For MgCdS2 (P3m1), the question is which strain along [0001] under uniaxial stress gives a minimum direct gap of 1.924 eV, to within 0.007 eV. It is answered with PBEsol calculations in FLEUR. No settings other than -1.5, 0, +1.5 and +3 % are available for calculation.

First run: 1.893 eV at 0 %.

This lies below the target, and one point gives no direction. A second run at +3 % returns 1.783 eV.

A straight line through the last two runs reaches the target at about -0.8 %. The nearest available setting is -1.5 %, which gives 1.929 eV.

That meets the target of 1.924 eV within the tolerance, and the search stops after three runs.